The question was at which biaxial strain in the (0001) plane Zn4CdTeS4 (R3m) would have a mean nearest-neighbour distance of 2.3598 Å, to within 0.0010 Å. Calculations with PET-OMAD-S in UPET 0.3.1 were used to answer it. Calculations could be done only for the settings -2, -1, 0, +1 and +2 %, and no values between or beyond these were available.

At +2 %, the first calculation gave 2.3801 Å.

At this point the value was too high. From physics, stretching a crystal usually moves its atoms apart. Following this, 0 % was run next and gave 2.3663 Å.

A linear estimate based on the last two runs gave about -0.9 %. The run at the nearest available setting, -1 %, gave 2.3600 Å.

Since this lay within the tolerance, no further runs were needed, and three runs had been made in total.